A search among crystals that contain calcium for a chosen longitudinal speed of sound

Goal: a longitudinal speed of sound of 5.4 km/s, to within 0.1 km/s. The candidates are 10 crystals that contain calcium. PET-MAD-S 1.6 calculations in UPET are run for one at a time.

From earlier calculations, we already have the mean nearest-neighbour distance for each candidate:

```
candidate,mean nearest-neighbour distance (Å)
CaIn2O4 (spinel),2.20
Ca3Hf3Si2C2 (P-4m2),2.44
CaSn3Se4 (Pm-3m),3.01
Cs4Ca4SbAs2P (I4mm),3.23
CaB6 (Pm-3m),1.86
SrCaH4 (Pmc2_1),2.35
CaMoO3 (cubic perovskite),2.13
CaGe6N8 (Imm2),1.86
Ca4Te3Se (Pm-3m),3.14
Ca12AsP3N4 (Pm),2.51
```

Earlier results for crystals that contain calcium show a trend. Those with a larger mean nearest-neighbour distance mostly have a lower longitudinal speed of sound. This guides the choice. The search begins with CaMoO3. It gives 7.3 km/s. That is too high. So a crystal with a larger mean nearest-neighbour distance comes next: Ca3Hf3Si2C2, whose mean nearest-neighbour distance is 2.44 Å. It gives 5.4 km/s. With 5.4 km/s, Ca3Hf3Si2C2 meets the target. In total, two runs were made.